### Which of the films with (110) faces meets a target minimum direct gap?

Using the unnamed code at the PBEsol level, we calculate the minimum direct gap of 10 films with (110) faces one at a time until a value of 1.2 eV, within 0.1 eV, is found. The table below gives the mean nearest-neighbour distance of each candidate, taken from previous calculations.

```
candidate      crystal structure    film  mean nearest-neighbour distance (Å)
Mg2V2O7(110)                C2/m  15.1 Å                                 1.77
Na2PS3(110)                 C2/m  11.1 Å                                 2.28
Ti3Pb2O8(110)               C2/m  16.0 Å                                 1.96
HfSiO4(110)             I4_1/amd   7.0 Å                                 1.72
HfNF(110)           half-Heusler  16.3 Å                                 2.16
ThSiO4(110)             I4_1/amd   5.0 Å                                 1.76
LaNbO4(110)                 C2/c  14.6 Å                                 1.96
K2O(110)            antifluorite   6.7 Å                                 2.66
In2GeTe(110)               I-42d   6.8 Å                                 2.70
SiS2(110)                  I-42d  13.6 Å                                 2.10
```

In the case of films with (110) faces, earlier work shows that a larger mean nearest-neighbour distance is largely associated with a smaller minimum direct gap, and the search is steered accordingly.

The search starts with In2GeTe(110), yielding 0.5 eV.

With the value too low, a smaller mean nearest-neighbour distance is sought, and K2O(110) (2.66 Å) is selected. It returns 1.2 eV.

This crystal therefore meets the criterion of 1.2 eV, and the search concludes after two runs.